Among 16 crystals of space group P6/mmm, I look for an elastic constant C33 of 337.65 GPa within 20.00 GPa. Each candidate is calculated in turn with r2SCAN in the unnamed plane-wave code.

From earlier calculations, I have the following values of formation energy for the candidates.

| candidate | formation energy (eV/atom) |
|---|---|
| IrSn | −0.17 |
| LaAg3B2 | 0.43 |
| LiPt5 | −0.13 |
| LuB2 | −0.78 |
| TiB2 | −1.12 |
| LaH2F | −1.80 |
| YB2 | −0.64 |
| MgB2 | −0.18 |
| ScNbB4 | −0.95 |
| HfB2 | −1.07 |
| MoO3 | −1.96 |
| LaCu2 | −0.20 |
| LaAg2 | −0.29 |
| ZrB2 | −1.07 |
| HfNbB4 | −0.91 |
| ThLaAg4 | −0.21 |

Since earlier results for crystals of space group P6/mmm mostly pair a higher formation energy with a lower elastic constant C33, I use the formation energy to pick which candidate to try.

I start with LaAg2, whose elastic constant C33 comes out as 50.88 GPa. Since the value is too low, the next candidate should have a lower formation energy. I take TiB2 (−1.12 eV/atom), which yields 470.99 GPa. The last two results, joined by a straight line, place the target at a formation energy of roughly −0.86 eV/atom. I take HfNbB4, whose formation energy of −0.91 eV/atom is closest, and obtain 466.69 GPa. The value lies above the target, so I select YB2, with a higher formation energy of −0.64 eV/atom. I find 354.73 GPa. This crystal matches the target of 337.65 GPa within the tolerance, so it is the one I was looking for. The search took four runs.